# Finding the share of Cu replaced by Pt at which Cu (fcc) reaches the wanted lattice parameter a

Using PBEsol in VASP, I looked for the share of Cu replaced by Pt that brings the lattice parameter a of Cu (fcc) to 3.6697 Å, to within 0.0200 Å. Keep in mind that we can run it at 0, 25, 75 and 100 %, and at no other setting.

The first setting tried was 100 %, and it gave 3.9160 Å. The first run was at one end of the available settings, and its result came out too high. That leaves only the settings on one side, so the next run used 75 %, which gives 3.8417 Å. Drawing a straight line through the last two results puts the target at roughly 17 %. The closest setting I could use was 25 %, and it gave 3.6695 Å. That meets the target within the tolerance, so there was no need to go further. In all, the search used three runs.